### Crystals of space group P3m1: looking for a chosen maximum zone-centre phonon frequency without LO shift

Among 12 crystals of space group P3m1, we want one whose maximum zone-centre phonon frequency without LO shift comes to 148.92 cm⁻¹, within 30.00 cm⁻¹. Calculations run one candidate at a time with PET-OMAD-S in UPET. The table below lists the mean nearest-neighbour distance for each candidate, taken from earlier calculations.

| candidate | mean nearest-neighbour distance (Å) |
|---|---|
| TaNb5CN5 | 2.16 |
| GaInAs2N4 | 2.01 |
| CaSn2BiAs | 2.95 |
| LuInN2 | 2.16 |
| Si7Sn5 | 2.48 |
| AlInBN3 | 1.76 |
| Zr3Hf2NbN6 | 2.23 |
| HgPb2TeS2 | 2.73 |
| AlCuAg | 2.59 |
| CdAu3Pb | 2.81 |
| SiSnC2 | 1.98 |
| In6AsPN4 | 2.24 |

In earlier results for crystals of space group P3m1, the ones whose mean nearest-neighbour distance is larger mostly have a maximum zone-centre phonon frequency without LO shift that is lower, so the mean nearest-neighbour distance is a useful guide here.

1. First up is Si7Sn5, with a maximum zone-centre phonon frequency without LO shift of 443.69 cm⁻¹.
2. The result is too high, so the next mean nearest-neighbour distance should be larger. CdAu3Pb has 2.81 Å. It gives 132.83 cm⁻¹.

So this is the one, and no further candidates need checking.